This report tracks a search: we vary the pressure for GaInN2 (P3m1) until its change in volume per atom reaches -2.332 % within 0.200 %, calculating with r2SCAN in VASP 6.6.1. We restrict the search to 2, 4, 6 and 8 GPa, since the setup allows runs at these settings only.

We start at 2 GPa and get -1.216 %.

At the outermost setting the first run gives a value that is too high. The remaining candidates all lie on one side, and the next run, with 6 GPa, gives -3.474 %.

The last two runs define a straight line that meets the target at roughly 4.0 GPa. We take 4 GPa, the nearest available setting, and obtain -2.369 %.

This falls within the tolerance, which completes the search in three runs.